Finding the pressure that gives ZrO (P-62m) the mean nearest-neighbour distance I want

The question is at which pressure the mean nearest-neighbour distance of ZrO (P-62m) reaches 2.1274 Å, within 0.0020 Å, and PBEsol calculations in VASP 6.6.1 are used to find it. Only 0, 5, 10, 15 and 20 GPa are available as settings for the runs.

At 0 GPa, the first result is 2.1730 Å. The value so far is too high, and since pressure usually brings the atoms closer together, the next setting to try is 10 GPa, which gives 2.1483 Å.

A straight line through the last two runs reaches the target at about 18.5 GPa. The nearest available setting is 20 GPa, which gives 2.1273 Å. The result is within the tolerance, which ends the search after three runs.